We want to find the share of Si replaced by Sn at which Si3GeO8 (Pmmm) has a lattice parameter b of 6.356 Å, give or take 0.030 Å. To find it, we run SevenNet-0 calculations in SevenNet. The available settings are limited to 0, 33.3, 66.7 and 100 %.

We start at 66.7 % and get 6.559 Å. Since the value is too high and one run shows no direction, we add a run at 33.3 %. It comes out at 6.338 Å. This is close enough to the target, and no further runs are needed. An interpolation between the runs puts exactly 6.356 Å at about 36.0 %.